The 9 crystals of space group I-42d considered here are calculated one at a time with GLLB-SC in GPAW 26.7.0, until one gives an effective hole mass of 0.14 mₑ within 0.01 mₑ. Before these calculations, the structures were relaxed with HSE06. The table below lists the band gap for each candidate, taken from earlier calculations.

| candidate | band gap (eV) |
|---|---|
| ZnSnP2 | 1.6 |
| Ga2SiSe | 1.9 |
| MgGeSb2 | 0.9 |
| CdSiP2 | 2.4 |
| AlCuTe2 | 2.4 |
| MgPbP2 | 1.3 |
| GeS2 | 4.4 |
| MgGeAs2 | 1.6 |
| CdSiSb2 | 0.6 |

Within crystals of space group I-42d, earlier work shows that a larger effective hole mass is mostly found together with a larger band gap, and candidates are chosen accordingly. The first candidate is ZnSnP2, with an effective hole mass of 0.19 mₑ. With the result above the target, MgPbP2 follows, having a band gap of 1.3 eV, which is smaller. Its result is 0.28 mₑ. Against expectation, the result for MgPbP2 is further off, and the band gap alone cannot be relied upon. With the result above the target, CdSiSb2 follows, having a band gap of 0.6 eV, which is smaller. Its result is 0.08 mₑ. A linear estimate from the last two results places the target near a band gap of 0.8 eV. The closest remaining candidate is MgGeSb2, at 0.9 eV, which yields 0.13 mₑ. As the value meets the target of 0.14 mₑ within the tolerance, the search ends with this crystal.